A target band gap among crystals of four elements

Using AM05 in VASP, candidates from 9 crystals of four elements are calculated one after the other until one has a band gap within 0.070 eV of 3.522 eV. No relaxation was part of these runs. The structures had already been relaxed with PBE+D3(BJ). Candidates and their known mean atomic mass:

| candidate | structure | mean atomic mass (u) |
|---|---|---|
| NbWTeS3 | Pmm2 | 83 |
| LiYPCl | R3m | 41 |
| Nb3MoSe3S5 | Pm | 64 |
| NbMo3Se4S4 | Pm | 69 |
| Al2B2AsN3 | Pmm2 | 24 |
| Al2B2PN3 | Pmm2 | 19 |
| HfSnSe2S2 | Cm | 87 |
| ZrHfTe2Se2 | Cm | 114 |
| LiGeH3O3 | Pna2_1 | 16 |

Guiding the choice: in earlier results for crystals of four elements, those with a higher mean atomic mass mostly had a smaller band gap. The search starts with Nb3MoSe3S5, whose band gap comes out at 0.000 eV. Since this falls short, a candidate with a lower mean atomic mass is chosen: LiGeH3O3 (16 u), which returns 3.548 eV. Close enough to 3.522 eV. This crystal is the one, found after two runs.